For NiSi (Pnma), the pressure giving a lattice parameter b of 3.329 Å within 0.001 Å is located by calculations with r2SCAN in VASP 6.6.1. Runs can be performed at 0, 3, 6 and 12 GPa, and at no other setting.

A first calculation at 3 GPa gives 3.324 Å.

It is known that pressure usually shortens the lattice parameters. As the value was too low, the search moved to 0 GPa, and the result was 3.329 Å.

This meets the target within the tolerance. In total, two runs were needed.